### Matching a wanted minimum direct gap within crystals that contain sulfur

The 9 crystals that contain sulfur are searched for a minimum direct gap of 1.27 eV, within 0.06 eV, by calculating one candidate at a time with r2SCAN in GPAW. Before these calculations, each structure was relaxed with r2SCAN+rVV10. The mean atomic mass of each candidate is already known:

| candidate | mean atomic mass (u) |
|---|---|
| TiSn2S6 (P-31m) | 53.07 |
| SnPS3 (R-3) | 49.17 |
| PbS (P6_3mc) | 119.63 |
| Pb2SeS (P4/nmm) | 131.36 |
| WMo3S8 (Pmm2) | 60.68 |
| HS (P4_12_12) | 16.53 |
| Ni2P2Se3S3 (R3) | 51.24 |
| ZrHf2Se5S (P3m1) | 97.24 |
| SnS (Cmcm) | 75.38 |

The choice is guided by earlier results for crystals that contain sulfur: where the mean atomic mass is higher, the minimum direct gap is mostly smaller. First candidate: Pb2SeS, giving 0.54 eV. This is too low, so a crystal with a lower mean atomic mass comes next: ZrHf2Se5S, with 97.24 u. It gives 1.42 eV. This is too high, so a crystal with a higher mean atomic mass comes next: PbS, with 119.63 u. It gives 0.61 eV. Search ended without a match after three runs. From the results and the search rule, the wanted crystal should have a mean atomic mass between 97.24 u and 119.63 u, but no untried candidate falls in that range. Closest result: ZrHf2Se5S, at 1.42 eV.